Runs with GFN1-xTB in tblite are used to find the strain along [1-100] under uniaxial stress that brings the minimum direct gap of BN (P6_3/mmc) to 3.470 eV, within 0.006 eV. The choice is limited to -3.6, -2.4, -1.2 and 0 %, since runs are possible only there.

At 0 %, the first run gives 3.349 eV.

Too low at the end of the range: the first run leaves only one side to search. Running -1.2 % next gives 3.383 eV.

The last two runs, joined by a straight line, point to about -4.3 %. At -3.6 %, the nearest available setting, the value is 3.472 eV.

This meets the target of 3.470 eV within the tolerance after three runs.